Calculations with PBE in VASP 6.6.1, done one candidate at a time, were used to find which of 11 crystals of space group P4/mmm that contain lanthanum has a maximum zone-centre phonon frequency without LO shift of 277 cm⁻¹, within 30 cm⁻¹.

The table lists the mean nearest-neighbour distance for each candidate, from previous calculations.

```
candidate  mean nearest-neighbour distance (Å)
NaLaSbI                                   3.24
LaLuGa2O6                                 2.09
LaScGa2O6                                 2.07
LiLaTi2O6                                 2.09
LaPd2As2                                  2.72
CsLaHf2O6                                 2.24
Li3La                                     3.16
RbLaZr2O6                                 2.25
NaLaHf2O6                                 2.21
La2LuScO6                                 2.23
La2ZnAu                                   3.27
```

Previous results for crystals of space group P4/mmm that contain lanthanum say that a larger mean nearest-neighbour distance mostly means a lower maximum zone-centre phonon frequency without LO shift, at least within this group. The search relies on that. I started with LaScGa2O6. Result: 790 cm⁻¹. Too high. Moving to a larger mean nearest-neighbour distance, I ran Li3La (mean nearest-neighbour distance 3.16 Å) and got 293 cm⁻¹. That is close enough to 277 cm⁻¹ to be within the tolerance, so this crystal is the one sought.